It is to be determined which of 13 films with (0001) faces reaches a work function of 3.85 eV, with a tolerance of 0.08 eV. The calculations are run one candidate at a time in VASP, with r2SCAN. Values of mean nearest-neighbour distance, known for each candidate from previous calculations, are summarised in the following table.

| candidate | crystal structure | film | mean nearest-neighbour distance (Å) |
|---|---|---|---|
| AlRh3(0001) | P6_3/mmc | 4.3 Å | 2.5801 |
| CrSi2(0001) | P6_222 | 6.3 Å | 2.4010 |
| Ti3N2(0001) | R-3c | 7.2 Å | 1.9825 |
| Ti3Pb(0001) | P6_3/mmc | 9.5 Å | 2.8186 |
| Ni3S2(0001) | R32 | 9.3 Å | 2.2087 |
| TiNi3(0001) | P6_3/mmc | 14.4 Å | 2.4636 |
| La(0001) | hcp | 6.0 Å | 3.5678 |
| Al(0001) | P6_3/mmc | 4.7 Å | 2.8081 |
| LuAl3(0001) | P6_3/mmc | 6.9 Å | 2.7939 |
| Mg2PtSn(0001) | P6_3/mmc | 16.9 Å | 2.7114 |
| Ir3W(0001) | P6_3/mmc | 6.6 Å | 2.6493 |
| Ga(0001) | R-3m | 12.3 Å | 2.6172 |
| ScSn3(0001) | P6_3/mmc | 11.3 Å | 3.1178 |

Previous calculations on films with (0001) faces mostly show a smaller work function for those with a larger mean nearest-neighbour distance. The search was guided accordingly.

1. First, La(0001) is tried, giving 3.28 eV.
2. The value lies below the target, and a candidate with a smaller mean nearest-neighbour distance is taken: ScSn3(0001) (3.1178 Å), which gives 3.87 eV.

Since the result lies within the tolerance of the target, the search among the crystals is ended here, after two runs.